We want to find the pressure at which RbIO4 (F-43m) has a mean nearest-neighbour distance of 2.07 Å, give or take 0.01 Å. The runs use AM05 in SIESTA 5.4.2. The settings available for a run are 0, 1.5, 3 and 6 GPa, and nothing in between.

To begin, we calculate at 0 GPa. The result is 2.12 Å. The result so far is too high. Since pressure usually brings the atoms closer together, the next run moves to 1.5 GPa, which gives 2.09 Å.

A linear estimate from the last two runs suggests 2.5 GPa. The nearest setting on offer is 3 GPa, and it gives 2.07 Å. Since the value is within the tolerance, the workflow stops at this point.